Tuning the shortest interatomic distance of TeO2 (fluorite) by pressure

Using the unnamed code with PBE, runs at several values of the pressure are made until the shortest interatomic distance of TeO2 (fluorite) is within 0.009 Å of 2.196 Å. Runs are available only at the following settings: -2, -1, 0, 1.8, 4.2, 9, 18, 45 and 60 GPa.

The first run, at 0 GPa, gives 2.332 Å. The value so far is too high. Since pressure usually brings the atoms closer together, the next setting to try is 1.8 GPa, and it gives 2.323 Å.

From a straight line through the two latest results, the target should be reached at roughly 27.2 GPa. At 18 GPa, the nearest setting available, the result is 2.262 Å. A straight line through the last two runs reaches the target at about 35.5 GPa. The nearest available setting is 45 GPa, which gives 2.192 Å. So the answer is 45 GPa, which gives 2.192 Å. It took four runs to get there.